Target: a uniaxial stress of 1.603 GPa for Si3Ge5Sn2 (R3m), within 0.200 GPa. Parameter: strain along [0001] under uniaxial stress. Method: PBE in GPAW. Settings other than -1.5, -0.75, +0.75 and +1.5 % cannot be run.

A first calculation at -0.75 % yields -0.895 GPa.
More stretching needs more tensile stress, and the value so far is too low. The next run accordingly uses +0.75 % and yields 0.947 GPa.
The linear estimate is +1.28 %. The next run is therefore at +1.5 %, and it gives 1.703 GPa.
This meets the target of 1.603 GPa within the tolerance, and the search stops here.